Which of 10 sheets that contain scandium has an ionisation energy of 7.9 eV, within 0.1 eV? The ionisation energy is calculated with PBEsol in GPAW 26.7.0, one candidate at a time. The crystal structures were relaxed beforehand with PBE.

Each candidate's band gap is known from earlier calculations and appears in the following table.

| candidate | band gap (eV) |
|---|---|
| Sc3SbTe6 | 0.52 |
| ScFeCl6 | 0.78 |
| ScCl3 | 3.86 |
| Sc2SnTe4 | 0.60 |
| ScBiTeSe2 | 0.82 |
| ScSbTe3 | 0.48 |
| ScBiS3 | 2.02 |
| ScBi2SbTe4Se2 | 0.93 |
| Sc2Te3 | 0.60 |
| Sc2Sb2Te3SeS2 | 0.74 |

The choice rests on earlier results for sheets that contain scandium, in which a larger band gap mostly comes with a higher ionisation energy.

Calculated first, Sc2Te3 gives an ionisation energy of 5.4 eV.

The value falls short, so the next candidate has a larger band gap: ScCl3 (3.86 eV), giving 8.2 eV.

That is too high, so a crystal with a smaller band gap comes next: ScBiS3, with 2.02 eV. It gives 6.6 eV.

The results and the rule behind the search point to a band gap between 2.02 eV and 3.86 eV, and none of the untried candidates lies within that range. Of the crystals computed in three runs, ScCl3 came closest, at 8.2 eV.